Question for this entry: at which biaxial strain in the (001) plane does the phonon-limited hole mobility at 300 K in the strained plane of BAs (zinc blende) come to 3740 cm²/(V s) (within 300 cm²/(V s))? I answer it with PBEsol runs in Quantum ESPRESSO. The mobility also draws on other calculations: HSE06 bands from VASP, and GGA electron–phonon couplings from Quantum ESPRESSO. I can only run the calculations at 0, +0.75, +1.5 and +2.25 %.

Starting at 0 %, I get 2155 cm²/(V s). My starting point was already at the end of the range, and the result there was too low. That leaves only one direction to go, so the next run was +0.75 %, which gave 3936 cm²/(V s). Close enough to 3740 cm²/(V s). Search done.